# Screening crystals of space group R3m for elastic constant C13

We seek, among 14 crystals of space group R3m, a crystal whose elastic constant C13 is 109 GPa to within 4 GPa. Each candidate is calculated in turn using PET-OMat-S in UPET 0.3.1. Earlier calculations give the following values of volume per atom for the candidates.

```
candidate,volume per atom (Å³)
K4MgAsP,38.50
Ga3InBSb5,28.83
HfTaVC2,12.63
TiVWC2,11.22
MnHgTe2,34.20
Si3Sn5,30.07
MgZn3CdSe5,25.51
Si7Ge2Pb,22.77
GaIn4Sb2As3,31.06
Zr2Hf2N3,13.61
TiCoPt3Si10,15.71
Y2Pt2BiSb,24.82
Al2In5Sb2P5,27.34
Mg4CdTeS4,25.50
```

The choice is guided by a trend seen in earlier results for crystals of space group R3m: a larger volume per atom mostly comes with a lower elastic constant C13.

For TiCoPt3Si10, the first candidate, the calculation gives 89 GPa. The result falls short of the target. We therefore choose HfTaVC2, whose volume per atom is smaller (12.63 Å³), and obtain 125 GPa. Drawing a straight line through the last two points gives a target volume per atom of about 14.00 Å³. The candidate closest to this is Zr2Hf2N3, with 13.61 Å³. It yields 108 GPa. The condition is satisfied, and the search is complete after three runs.